# The electron affinity of films that contain magnesium: finding a match to a target

Which of 13 films that contain magnesium has an electron affinity of 4.06 eV, within 0.10 eV? The electron affinity is calculated with PBEsol in CP2K, one candidate at a time. Relaxation of the structures was done separately, with r2SCAN. Earlier calculations supply the following values of band gap:

| candidate | crystal structure | film | band gap (eV) |
|---|---|---|---|
| Li2MgZrO4(100) | I-4m2 | 6.3 Å | 2.93 |
| BaMgC2O6(11-20) | R-3m | 5.0 Å | 3.91 |
| Sr2MgWO6(100) | I4/m | 8.2 Å | 1.88 |
| Mg3SnPb2Se6(010) | C2/m | 12.4 Å | 0.74 |
| MgZn2O3(010) | Imm2 | 19.4 Å | 1.40 |
| MgBi2O6(100) | P4_2/mnm | 4.9 Å | 0.72 |
| MgTaNbO6(100) | P-42_1m | 7.1 Å | 2.79 |
| MgHf2O5(001) | Cmcm | 15.5 Å | 3.74 |
| MgCdTe2(11-20) | R3m | 9.2 Å | 1.90 |
| MgHfIn2O6(11-20) | P-3m1 | 7.0 Å | 1.81 |
| MgZnO2(11-20) | R3m | 8.1 Å | 1.74 |
| MgZnTe2(11-20) | P3m1 | 6.6 Å | 2.29 |
| MgZn4S5(11-20) | R3m | 5.8 Å | 2.65 |

The choice is guided by earlier results for films that contain magnesium: where the band gap is larger, values of electron affinity are mostly lower. The first candidate is MgBi2O6(100), with an electron affinity of 7.09 eV. The value is too high, so Li2MgZrO4(100) is tried next for its larger band gap of 2.93 eV. It gives 2.33 eV. Through the last two results, a straight line meets the target near a band gap of 2.13 eV. MgZnTe2(11-20), with 2.29 eV, is closest of those left and gives 3.33 eV. A straight line through the last two results puts the target at a band gap of about 1.82 eV. Of the crystals left, MgHfIn2O6(11-20) comes nearest (1.81 eV), and it gives 4.11 eV. The search therefore ends here with the crystal sought.